We need the biaxial strain in the (100) plane that brings the density of ZnAgPt2 (Pmmm) to 15.84 g/cm³, within 0.03 g/cm³. Runs are made with PBEsol in the unnamed code. The run grid is fixed at -2, -1, 0, +1 and +2 %. Points between these settings cannot be run.

Start at 0 %. Result: 15.69 g/cm³.

The value so far is too low. Since stretching a crystal usually lowers its density, the next setting is -1 %. It gives 15.85 g/cm³.

The target was 15.84 g/cm³. This result is within the tolerance, so the search stops.